## Finding a crystal with a given elastic constant C12 among crystals of three elements

The task is to find, among 10 crystals of three elements, a crystal with an elastic constant C12 of 47.6 GPa. The tolerance is 3.0 GPa. The calculations use PET-OMat-S in UPET 0.3.1, one candidate at a time.

The following table lists the volume per atom of the candidates. Each value is taken from earlier calculations.

```
candidate,structure,volume per atom (Å³)
MgZn4S5,R3m,20.77
Al4CuRu,P4/nmm,16.52
SiGePb2,R3m,32.29
MgSnSe3,R-3,25.36
Hf2TiMo,Heusler,18.98
Ga2InP3,P3m1,22.70
MnZnBe4,F-43m,9.57
MgVP2,P6_3/mmc,16.11
MnGeO3,R3c,10.38
Ga5As4P,I-4,23.19
```

For crystals of three elements, earlier results link volume per atom and elastic constant C12. When the volume per atom is larger, the elastic constant C12 is mostly lower. This guides the search. The search begins with Ga2InP3, which gives 40.6 GPa. The value lies below the target. So the next candidate should have a smaller volume per atom. We take MgZn4S5, whose volume per atom is 20.77 Å³. The result is 49.0 GPa. The value meets the target of 47.6 GPa. The search ends with this crystal.